## A screen of crystals of space group I4/mmm for a target effective hole mass

The target is an effective hole mass of 1.07 mₑ, within 0.07 mₑ. The candidates are 16 crystals of space group I4/mmm. One candidate at a time is calculated with PBE in the unnamed code. The table below lists one value per candidate. That value is the minimum direct gap, taken from earlier calculations.

```
candidate      minimum direct gap (eV)
Cs2RbI3                           3.81
Sr3Sn2O7                          2.39
Na4MgTe2Cl2                       1.38
TaNbAl2Pb4O12                     1.24
Sc3Al2N5                          0.36
Li2Nb2PbO7                        2.22
Y2ScInN4                          0.49
K3Na2Br5                          4.00
CdPb2Cl6                          2.44
SrPb2F6                           4.47
ZnPb2Cl6                          2.76
Na4CaTe2Cl2                       1.39
Cs2RbF3                           5.40
YAl2GaN4                          1.49
Ba3In2O6                          1.43
YSc2GaN4                          0.56
```

This search draws on earlier results for crystals of space group I4/mmm. In those, the effective hole mass was mostly larger when the minimum direct gap was larger. The next candidate is chosen accordingly.

The search starts with TaNbAl2Pb4O12. The result is 0.49 mₑ. The target is higher. Hence Li2Nb2PbO7 is tried, whose minimum direct gap is larger at 2.22 eV. Its value is 1.10 mₑ. The crystal matches the target within the tolerance. No further candidates are needed.